This search aims to find the strain along [001] under uniaxial stress at which B2AsN (P-4m2) attains a minimum direct gap of 2.258 eV, to within 0.004 eV, using GFN1-xTB calculations in tblite. Runs were possible at -1.5, -1, -0.5 and 0 % and at no other settings, which limits the question to these points.

A first calculation at 0 % gives 2.299 eV.

With the first run at a limit of the range and its value too high, the search could move in one direction only. It turned next to -1 %, and the result was 2.259 eV. This meets the target of 2.258 eV within the tolerance, and the search stops.